This search concerns AlGa2In2Sb5 (R3m). We want its mean nearest-neighbour distance to come to 2.6971 Å, within 0.0010 Å, by choosing the biaxial strain in the (0001) plane. Each setting is calculated with MACE-MPA-0+D3(BJ) in MACE 0.3.16. The calculations can be done only at -0.75, 0, +0.75 and +1.5 %.

At 0 %, the first run gives 2.6995 Å. The last result was too high. The next step follows from the fact that stretching a crystal usually moves its atoms apart. We therefore try -0.75 %. The run gives 2.6940 Å. The settings -0.75 % and 0 % are neighbours. The target of 2.6971 Å lies between their results. Neither result is within the tolerance. The closer one is 0 %, with 2.6995 Å. A straight line between the two results reaches 2.6971 Å at about -0.33 %.